I looked for the biaxial strain in the (0001) plane that gives CdS (wurtzite) an in-plane stress of −1.4 GPa, allowing 0.1 GPa either way. The calculations use PBE in Quantum ESPRESSO 7.5. The available runs cover -1.5, -0.75, +0.75 and +1.5 % and nothing in between.

The first run, at +1.5 %, gives 1.3 GPa. With the value too high, I used what is known from physics: more stretching needs more tensile stress. That pointed me to +0.75 %, and the run gave 0.7 GPa. A linear estimate gives about −1.87 %. The nearest available setting is −1.5 %, and there the value is −1.4 GPa. This result meets the target within the tolerance, and three runs were enough.